### Finding the share of O replaced by S that brings MgZnCdO3 (Cmc2_1) to a chosen formation energy

To find where the formation energy of MgZnCdO3 (Cmc2_1) comes to -1.1871 eV/atom, within 0.0400 eV/atom, we vary the share of O replaced by S and calculate each setting with PBE in VASP. Each candidate setting must come from this list: 0, 16.7, 66.7, 83.3 and 100 %.

The first run, at 0 %, gives -1.6911 eV/atom. The search starts at an extreme setting, and the value there is too low. That leaves only one direction to go. Setting 16.7 % comes next and yields -1.4872 eV/atom. We continue in the same direction to 83.3 % and obtain -1.0328 eV/atom. A straight line through the last two runs reaches the target at about 61 %. The nearest available setting is 66.7 %, and it gives -1.1810 eV/atom. That is within the tolerance, so the search stops here.